At what thickness of a film with (0001) faces does the minimum direct gap of SiO2 (P3_221) reach 5.688 eV, within 0.009 eV? Calculations with HSE06@PBE in GPAW 26.7.0 answer this. Each crystal structure was first relaxed with r2SCAN, then used in these calculations. For this search, the available settings are 7.3, 9.1, 10.9 and 12.7 Å. Values in between cannot be calculated.

The search begins at 9.1 Å, with a result of 5.791 eV. The result is too high. One run says nothing about direction. So 10.9 Å is tried. The result is 5.835 eV. The change went the wrong way. So the next run is at 7.3 Å. The result is 5.683 eV. Target reached: 7.3 Å gives 5.683 eV. The search needed three runs.